## Lattice parameter b of Pb2TeSe (Cm) as a function of share of Se replaced by S

This section determines the share of Se replaced by S for which the lattice parameter b of Pb2TeSe (Cm) is 4.434 Å within 0.004 Å. All runs use PBEsol in VASP 6.6.1. Runs are available at 0, 33.3, 66.7 and 100 % and at no intermediate or further settings.

The run at 66.7 % is the first and gives 4.388 Å. Because the value is too low and one point does not give the direction, the next run is at 100 %. The result is 4.364 Å.

A linear estimate based on the last two runs gives 3 %. This is rounded to the nearest available setting, 0 %, which gives 4.436 Å. This is within the tolerance, so the search ends after three runs.

For reference, the runs described above are collected in the table below in the order in which they were made.

```
share replaced (%)  b (Å)
66.7                4.388
100                 4.364
0                   4.436
```